There are 11 candidates, all of them crystals of space group P-43m. We want one with a volume per atom of 7.2 Å³, accurate to 0.6 Å³. The calculations use PET-OMAD-S, run in UPET. The table below gives the known mean atomic mass of every candidate.

| candidate | mean atomic mass (u) |
|---|---|
| Ga3AlAs4 | 67 |
| Cd3HgS4 | 83 |
| Cd4AgAu3Sb4 | 136 |
| HgPb3Se4 | 142 |
| AlB3N4 | 14 |
| Mg4AgAu3Sb4 | 107 |
| Si3SnC4 | 31 |
| Ti4GeC3 | 38 |
| La3BePS4 | 65 |
| Al4Sb3P | 63 |
| In3BN4 | 51 |

We can use a trend found in earlier results for crystals of space group P-43m. In these crystals, the volume per atom is mostly larger where the mean atomic mass is higher. That guides our choice.

The search begins with La3BePS4, which gives 24.9 Å³.

The last result lies above the target. We pick AlB3N4, since its mean atomic mass of 14 u is lower. Its result is 7.0 Å³.

That is close enough to 7.2 Å³. This crystal is our answer.